Here the question is which of 10 crystals of space group C2 gives a band gap of 2.5 eV. A deviation of 0.1 eV is allowed. The band gap is calculated candidate by candidate, using PBE in Quantum ESPRESSO.

The table below shows the known mean atomic mass of each candidate.

\begin{tabular}{lr}
\hline
candidate & mean atomic mass (u) \\
\hline
Au4Br2N3Cl & 102.52 \\
Sr5Zr3Si8 & 58.53 \\
Al8Ni2PtRu & 52.45 \\
SrZrAl6O12 & 26.64 \\
YScSi2O7 & 27.46 \\
Hf2CN & 95.75 \\
Si3Pb2C5 & 55.87 \\
MgSc3HfIn3O12 & 43.71 \\
Al2B3Sb5 & 69.52 \\
Au10SnBi & 191.45 \\
\hline
\end{tabular}

Earlier results for crystals of space group C2 show a trend. Those with a higher mean atomic mass mostly have a smaller band gap. This guides the choice.

First comes Si3Pb2C5. Its result is 1.7 eV. The value is too low. The next crystal, YScSi2O7, has a lower mean atomic mass: 27.46 u. It gives 4.6 eV. A linear estimate points to a mean atomic mass of roughly 48.03 u. Of the remaining crystals, MgSc3HfIn3O12 is closest, with 43.71 u. The calculation gives 2.5 eV. The value lies within the tolerance. The crystal we wanted has been found.